# Which of the crystals that contain tellurium has the wanted band gap?

Here the question is which of 11 crystals that contain tellurium reaches a band gap of 1.803 eV, within 0.080 eV. The candidates are calculated with PBE in GPAW, one at a time. These calculations start from structures that had been relaxed with PBEsol, not with the method used for the values themselves.

Each candidate's mean atomic mass is known in advance. The values are as follows.

| candidate | structure | mean atomic mass (u) |
|---|---|---|
| Mg3Te2Se | P3m1 | 67.8 |
| Mg5HgTe2Se3S | Cm | 70.5 |
| Zn2Hg4Te3Se2S | Pm | 125.5 |
| Sn3TeSe3S2 | R3 | 87.2 |
| GaIn2TlTe6 | P-6m2 | 126.9 |
| Sn6Te3Se2S | C2/m | 107.1 |
| Zn3PbTe2Se2 | Cm | 102.1 |
| Mg6TeSe2S3 | Cm | 44.0 |
| PdPtTe4 | P2/m | 135.3 |
| TaTeS | F-43m | 113.5 |
| Mg3TeSeS | Imm2 | 51.9 |

Earlier results for crystals that contain tellurium show that those with a higher mean atomic mass mostly have a smaller band gap, and this guides the choice of candidates. Our first choice is Mg5HgTe2Se3S, and its band gap turns out to be 1.481 eV. That is too low, so the next candidate should have a lower mean atomic mass: Mg3TeSeS, at 51.9 u. It gives 1.992 eV. A straight line through the last two results puts the target at a mean atomic mass of about 58.8 u. Of the remaining candidates, Mg3Te2Se comes nearest, with 67.8 u, and gives 1.806 eV. Since the result lies within the tolerance of the target, this is the crystal we were searching for.